# Solution: choosing the biaxial strain in the (100) plane that gives Mg6ZnCdSe8 (Cmmm) its wanted density

Using LDA in VASP 6.6.1, runs at several settings of biaxial strain in the (100) plane are made until the density of Mg6ZnCdSe8 (Cmmm) lies within 0.007 g/cm³ of 4.993 g/cm³. Results can be obtained for -1, -0.5, 0, +0.5 and +1 %, and for no other settings.

Starting at -0.5 %, the result is 5.065 g/cm³. Here the value is too high. It is known that stretching a crystal usually lowers its density, so 0 % is chosen next. The run gives 5.030 g/cm³. A straight line through the last two runs reaches the target at about +0.53 %. The nearest available setting is +0.5 %, which gives 4.996 g/cm³. That result is close enough to the target of 4.993 g/cm³, and the search stops after three runs.